# Value of the pressure for a chosen minimum direct gap in MgZnSe2 (P6_3mc)

At which pressure does the minimum direct gap of MgZnSe2 (P6_3mc) reach 1.978 eV, within 0.020 eV? LDA calculations in GPAW answer this. Calculations are available only at the following settings: 0, 2, 4 and 8 GPa.

The run at 0 GPa comes first and gives 1.571 eV. Because the first setting lay at the limit of the range and the value came out too low, only one side is left to search. The run at 2 GPa gives 1.686 eV. By a linear estimate, the target lies at about 7.1 GPa. The next run uses the nearest available setting, 8 GPa, and gives 1.974 eV. With this value inside the tolerance, the search is complete after three runs.

The runs described above are listed below in the order in which they were made.

| pressure (GPa) | minimum direct gap (eV) |
|---|---|
| 0 | 1.571 |
| 2 | 1.686 |
| 8 | 1.974 |